## The band gap of crystals of two elements: picking a crystal that meets a target

We are looking for a band gap of 3.05 eV, within 0.20 eV, among 13 crystals of two elements. The band gap is calculated for one crystal at a time, with HSE03 in VASP 6.6.1. Keep in mind that the geometries come from an earlier relaxation with PBEsol.

For every candidate the mean atomic mass is already known. Here it is:

| candidate | structure | mean atomic mass (u) |
|---|---|---|
| VSe | NiAs type | 65 |
| Sb2Se5 | Fdd2 | 91 |
| CdTe | rock salt | 120 |
| RuO2 | Pa-3 | 44 |
| Na2S | Pnma | 26 |
| BN | wurtzite | 12 |
| YCl3 | P6_3/m | 49 |
| Ge7Sn | P3m1 | 78 |
| PbS | rock salt | 120 |
| SnC | zinc blende | 65 |
| PtSe | NiAs type | 137 |
| OsSe2 | Pnnm | 116 |
| SiC | wurtzite | 20 |

This trend holds for crystals of two elements in earlier results: a higher mean atomic mass mostly comes with a smaller band gap. It helps us decide which candidate to try.

The first candidate is PbS. Its band gap comes out as 0.60 eV. Being below the target, the result points to a lower mean atomic mass. For VSe (mean atomic mass 65 u), the calculation gave 0.00 eV. The value for VSe went the wrong way. This shows that the mean atomic mass is only a rough guide. Since the result is too low, BN comes next. Its mean atomic mass of 12 u is lower. The calculation gives 6.26 eV. From the last two results, a straight line points to a mean atomic mass of about 39 u. Among those left, RuO2 is closest with 44 u. The calculation gives 0.00 eV. Drawing a straight line through the last two points, we expect the target near a mean atomic mass of 28 u. The closest candidate left is Na2S, at 26 u. Its result is 3.04 eV. So this crystal is the one we were looking for.